Here the question is which of 13 crystals that contain iron reaches a maximum zone-centre phonon frequency without LO shift of 307.31 cm⁻¹, within 20.00 cm⁻¹. We answer it by calculating one candidate after another with MACE-MPA-0 in MACE.

Earlier calculations supply the mean nearest-neighbour distance for all candidates, and the table below lists them.

```
candidate           mean nearest-neighbour distance (Å)
FeCoPd2 (Cm)                                      2.551
Fe2Mo2N (P4/mmm)                                  2.094
FeAgAs (P4/nmm)                                   2.452
FeNi2Pd (I4/mmm)                                  2.599
Mn2FeCo (Pmm2)                                    2.443
TaFePb2O6 (P4/mmm)                                2.144
InFeBi2O6 (R3)                                    2.126
ZrFeH2 (Cmmm)                                     1.960
Fe4P (Pm-3m)                                      2.213
MnFe7Ni5Pt (P4mm)                                 2.526
LaFePtGe2 (I-4m2)                                 2.635
FeCo4Ni3 (P-4m2)                                  2.494
La2TiFeSe6 (Fm-3m)                                2.594
```

The choice follows a trend from earlier results for crystals that contain iron: those with a larger mean nearest-neighbour distance mostly have a lower maximum zone-centre phonon frequency without LO shift. For the first candidate, FeAgAs, the calculation gives 223.52 cm⁻¹. The result falls short of the target. We turn to a crystal with a smaller mean nearest-neighbour distance, Mn2FeCo with 2.443 Å, and obtain 226.30 cm⁻¹. To raise the result, the next candidate is TaFePb2O6, whose mean nearest-neighbour distance of 2.144 Å is smaller. It gives 671.09 cm⁻¹. That is too high, so the next candidate has a larger mean nearest-neighbour distance: Fe4P, at 2.213 Å. It gives 640.12 cm⁻¹. This search ends without success. Judging by the guiding rule and the results to date, the wanted crystal should show a mean nearest-neighbour distance from 2.213 Å to 2.443 Å. The candidates not yet tried all lie outside that interval. The closest value comes from Mn2FeCo: 226.30 cm⁻¹.